Goal: a volume per atom of 21.673 Å³ for Zn6Hg2SeS7 (P3m1), within 0.050 Å³, by tuning the biaxial strain in the (11-20) plane. Calculations: PBE in GPAW 26.7.0. The settings open to me are -2, -1, 0, +1 and +2 %, and nothing else.

I started at 0 % and got 22.124 Å³. Result is too high. From physics, stretching a crystal usually gives it more volume. Next I ran -2 %, and it gave 21.658 Å³. Good enough: the result is within tolerance, and I made two runs in total.